Using BLYP in VASP, I compute the density of states near the Fermi level of one candidate after another among 9 crystals that contain titanium until one is at 0.39 states/eV per atom to within 0.03 states/eV per atom. I used structures relaxed beforehand with PBE. Known beforehand for all candidates: the mean atomic mass, as follows.

```
candidate	mean atomic mass (u)
Ti2N (I4_1/amd)	36.6
MgTiHg6 (P-6m2)	159.5
TiWSi2 (P-6m2)	72.0
TiCu (P4/nmm)	55.7
TiSn (P-3m1)	83.3
TiNb3Ru4 (Cmmm)	91.4
TiRuC (P-62m)	53.6
TiSi2 (Fddd)	34.7
TiNbPb2O6 (P4/mmm)	65.1
```

I go by a trend among crystals that contain titanium: a higher mean atomic mass usually comes with a higher density of states near the Fermi level.

The first candidate is TiNb3Ru4, and its density of states near the Fermi level comes out as 1.04 states/eV per atom. Above target. Next candidate: TiSi2, mean atomic mass 34.7 u, which is lower. It gives 0.38 states/eV per atom. That matches 0.39 states/eV per atom within tolerance, so I have my crystal.